# Search over biaxial strain in its plane for a wanted mean nearest-neighbour distance of GeIBr (single layer)

Sought: the biaxial strain in its plane at which GeIBr (single layer) has a mean nearest-neighbour distance of 2.9284 Å, within 0.0009 Å. Calculations with PET-OMat-S in UPET. Only the settings 0, +0.5, +1 and +1.5 % are available for runs.

First run at 0 % gives 2.9178 Å.
Current value: too low. Because stretching a crystal usually moves its atoms apart, the search moves to +1 % and obtains 2.9266 Å.
Still short of the target after a step the right way. At +1.5 %, further on, the result is 2.9311 Å.
No setting meets the target of 2.9284 Å. The neighbouring settings +1 % and +1.5 % bracket it, but neither is within tolerance. Closest is +1 % with 2.9266 Å. A linear interpolation reaches the target at about +1.20 %.